### Searching crystals that contain selenium for a crystal with the effective electron mass I need

Among 9 crystals that contain selenium, I looked for one with an effective electron mass of 0.273 mₑ (within 0.010 mₑ), calculating the candidates one after another with PBEsol+D3(BJ) in SIESTA. The crystal structures were relaxed beforehand with PBE. Here are the values of band gap for the candidates, all from earlier calculations:

| candidate | structure | band gap (eV) |
|---|---|---|
| KInSe2 | I-42d | 1.357 |
| Mg2ZnHgTe3Se | Aem2 | 0.996 |
| AlAgSeS | Cc | 1.544 |
| RbK3Se2Br12 | P-4m2 | 1.514 |
| Zn5CdSeS5 | P3m1 | 1.286 |
| Zn5TeSeS3 | Imm2 | 1.026 |
| Mg4Zn3HgTe6Se2 | Cm | 1.183 |
| Rb3KSe2Br12 | P-4m2 | 1.571 |
| Mg4ZnHg3Te6Se2 | Cm | 0.779 |

The choice of candidates is guided by earlier results for crystals that contain selenium, in which a larger band gap has mostly gone together with a larger effective electron mass.

1. For the first candidate, Zn5CdSeS5, the calculated effective electron mass is 0.144 mₑ.
2. The result is too low, so a crystal whose band gap is larger comes next. That is Rb3KSe2Br12 (1.571 eV), which gives 0.409 mₑ.
3. A linear estimate from the last two results points to a band gap of roughly 1.425 eV. The nearest remaining crystal is KInSe2 (1.357 eV), and its result is 0.271 mₑ.

Since this meets the target value 0.273 mₑ, the search is finished.